Goal: an electronic permittivity of 4.28, within 0.06, among 8 crystals of space group P4mm. Candidates are calculated singly with PBEsol in Quantum ESPRESSO 7.5.

The minimum direct gap of every candidate is already known from earlier calculations. The table lists these values.

| candidate | minimum direct gap (eV) |
|---|---|
| KNbO3 | 2.429 |
| NaNbO3 | 2.587 |
| CsNbO3 | 2.625 |
| Sr2H2BrCl | 3.667 |
| RbNbO3 | 2.642 |
| LiNbO3 | 2.619 |
| Ba2ZrTiO6 | 2.442 |
| CsKIBr | 3.966 |

For crystals of space group P4mm, earlier results link minimum direct gap and electronic permittivity: where the minimum direct gap is larger, the electronic permittivity is mostly lower. This trend guides the choice.

We start with LiNbO3 and obtain 4.73. The value exceeds the target. A crystal with a larger minimum direct gap is next, RbNbO3 with 2.642 eV, and it gives 4.27. That meets the tolerance. The search ends here after two runs.